This report covers a search among 12 crystals of space group I4_1/a for a minimum direct gap of 3.471 eV within 0.100 eV. Each candidate is calculated separately with PBE in GPAW 26.7.0. Starting point: mean nearest-neighbour distance per candidate, from earlier calculations.

| candidate | mean nearest-neighbour distance (Å) |
|---|---|
| CaMoO4 | 1.896 |
| SrMoO4 | 1.918 |
| CaZnF4 | 2.020 |
| BaWO4 | 1.959 |
| BiVO4 | 1.859 |
| YVO4 | 1.843 |
| ZnCdF4 | 2.018 |
| RbReO4 | 1.950 |
| ZrGeO4 | 1.862 |
| SnSiO4 | 1.747 |
| ZrSiO4 | 1.754 |
| SrWO4 | 1.932 |

The choice of candidates follows a trend seen earlier for crystals of space group I4_1/a. Where the mean nearest-neighbour distance is larger, the minimum direct gap is mostly larger as well.

SrWO4 is calculated first and gives 4.443 eV. This is too high, so a crystal with a smaller mean nearest-neighbour distance is next: YVO4, with 1.843 Å. It gives 2.694 eV. A straight line through the last two results puts the target at a mean nearest-neighbour distance of about 1.883 Å. Of the remaining candidates, CaMoO4 (1.896 Å) is nearest. It gives 3.392 eV. The value agrees with 3.471 eV within tolerance, which identifies this crystal as the one being searched for.